### Finding the pressure that gives ZrWMoO8 (Cm) a target density

At which pressure does the density of ZrWMoO8 (Cm) come to 4.322 g/cm³, within 0.100 g/cm³? To answer this, revTPSS calculations are run in VASP at several settings. No run can be made at settings other than 0, 3, 6 and 12 GPa.

Starting at 6 GPa, the calculation returns 5.845 g/cm³. The current result is too high. Since pressure raises the density, the next setting is chosen on the side that corrects this, which is 0 GPa. It gives 4.330 g/cm³. This result is within the tolerance, so the search ends here.